The task is to find, among 10 crystals of three elements, a crystal whose effective hole mass is 1.542 mₑ, allowing a deviation of 0.060 mₑ. We calculate the candidates one after another with PBE+D3 in Quantum ESPRESSO. These calculations start from crystal structures that had been relaxed with PBE.

Before we begin, it is helpful to see the band gap of each candidate. The values in the table come from earlier calculations.

<table>
<tr><th>candidate</th><th>band gap (eV)</th></tr>
<tr><td>Al2SbAs (R3m)</td><td>0.4</td></tr>
<tr><td>Si2CO6 (C2)</td><td>6.1</td></tr>
<tr><td>Ge2N2O (Cmc2_1)</td><td>2.5</td></tr>
<tr><td>Al2CS (R3m)</td><td>0.9</td></tr>
<tr><td>MgSiAs2 (Pna2_1)</td><td>1.4</td></tr>
<tr><td>Al3InN4 (Pm)</td><td>2.0</td></tr>
<tr><td>GaInP2 (P-4m2)</td><td>0.7</td></tr>
<tr><td>Al4AsP3 (Cm)</td><td>1.5</td></tr>
<tr><td>GaIn5P6 (P3m1)</td><td>0.4</td></tr>
<tr><td>Si4SnC5 (P3m1)</td><td>0.9</td></tr>
</table>

To choose among the candidates, we can draw on earlier results for crystals of three elements. In these, crystals with a larger band gap mostly have a larger effective hole mass. For the first run we choose GaIn5P6, and obtain 0.120 mₑ. Since the value is too low, the next candidate should have a larger band gap. We take Ge2N2O (2.5 eV) and find 1.519 mₑ. This is the crystal we were looking for, and the search ends here after two runs.